The aim is to set the biaxial strain in the (001) plane so that TiNb2WO8 (Pm) reaches a density of 6.596 g/cm³, to within 0.006 g/cm³. Calculations with r2SCAN in VASP are used for this. Bear in mind that the runs are limited to -0.8, 0, +0.8 and +1.6 %.

To begin, we take 0 %. This yields 6.672 g/cm³. The current value is too high. It is known that stretching a crystal usually lowers its density. This points towards +0.8 %, which gives 6.633 g/cm³. Fit a straight line to the last two points. It meets the target at about +1.56 %. So the next run is at +1.6 %, the nearest setting, and gives 6.598 g/cm³. That is close enough to 6.596 g/cm³. The search stops after three runs.